Setting the density of Mg2ZnO3 (P-3m1) by adjusting the strain along [0001] under uniaxial stress

This page records a search for the strain along [0001] under uniaxial stress at which the density of Mg2ZnO3 (P-3m1) comes to 4.715 g/cm³, with a tolerance of 0.004 g/cm³. All runs use PET-OMat-S+D3(BJ) in UPET 0.3.1. Any answer must be taken from the settings that can actually be run, which are -1.6, -0.8, 0, +0.8 and +1.6 %.

The search begins with a run at 0 %, giving 4.696 g/cm³. As stretching a crystal usually lowers its density, and the result so far is too low, -1.6 % is tried next. It yields 4.738 g/cm³. Drawing a straight line through the last two results puts the target at roughly -0.72 %. We therefore run at -0.8 %, the closest setting available, and get 4.717 g/cm³. That is within the tolerance, and the search is complete.